# Setting the volume per atom of Ga4InN5 (R3m) through the biaxial strain in the (0001) plane

Which biaxial strain in the (0001) plane brings the volume per atom of Ga4InN5 (R3m) to 11.302 Å³ within 0.050 Å³? LDA runs in VASP 6.6.1 decide it. Choice of setting is restricted to -3, -1.5, 0, +1.5 and +3 %.

Start at +1.5 %, giving 12.130 Å³. The value is too high. Since stretching a crystal usually gives it more volume, the next setting is 0 %, which gives 11.860 Å³. The last two points, joined by a straight line, give about -3.1 %. Closest available is -3 %, giving 11.329 Å³. The target of 11.302 Å³ is met within tolerance, so the search stops here.

The runs are collected in the table below, earliest first.

| strain (%) | volume per atom (Å³) |
|---|---|
| 1.5 | 12.130 |
| 0 | 11.860 |
| -3 | 11.329 |